Finding the biaxial strain in the (100) plane that gives Mg6Zn2CN (P4/mmm) the wanted strain normal to the plane

The question for Mg6Zn2CN (P4/mmm) is at which biaxial strain in the (100) plane its strain normal to the plane reaches -1.01 %, within 0.10 %. I am answering it with PBE calculations in the unnamed code. I have set up calculations at -1.6, -0.8, +0.8 and +1.6 % only. Settings between these values are not possible.

At -0.8 % I get 0.59 %. The value so far was too high. Since a crystal that is stretched in a plane usually gets thinner across it, I moved to +1.6 %, on the side this points to, and obtained -1.04 %. With that, the target of -1.01 % is met within the tolerance, after two runs in total.